**Screening crystals of three elements by mean nearest-neighbour distance**

Task: among 11 crystals of three elements, find one with a mean nearest-neighbour distance of 2.62 Å, within 0.01 Å. I compute one candidate at a time, using EAM in LAMMPS. Each candidate with its known mean atomic mass:

| candidate | structure | mean atomic mass (u) |
|---|---|---|
| Co3NiCu2 | Cm | 60.43 |
| CoCu2Pt | Pmmm | 95.28 |
| Co2Ni5Pt | P4/mmm | 75.80 |
| Co2NiCu2 | R3m | 60.73 |
| Cu2AgPt | C2/m | 107.51 |
| TaAlCu | Amm2 | 90.49 |
| TaW2Mo2 | C2/m | 148.11 |
| NiPdPt | P3m1 | 120.06 |
| Ni5Pd2Pt | Cmmm | 87.67 |
| Co2NiPt | Cmmm | 92.91 |
| Ni6PdPt | P4/mmm | 81.71 |

Previous results for crystals of three elements link mean atomic mass and mean nearest-neighbour distance. Those with a higher mean atomic mass mostly have a larger mean nearest-neighbour distance, and I choose on that basis.

1. I begin with CoCu2Pt and get a mean nearest-neighbour distance of 2.50 Å.
2. That is below the target. Next is TaW2Mo2, with a higher mean atomic mass of 148.11 u. Result: 2.73 Å.
3. The last two results, joined by a straight line, point to a mean atomic mass of about 122.84 u. I pick NiPdPt, at 120.06 u, and get 2.60 Å.

I made three runs in total and found nothing. Judging by those results and the search rule, the wanted mean atomic mass lies between 120.06 u and 148.11 u. I have no untried candidate there. The closest I got was 2.60 Å, for NiPdPt.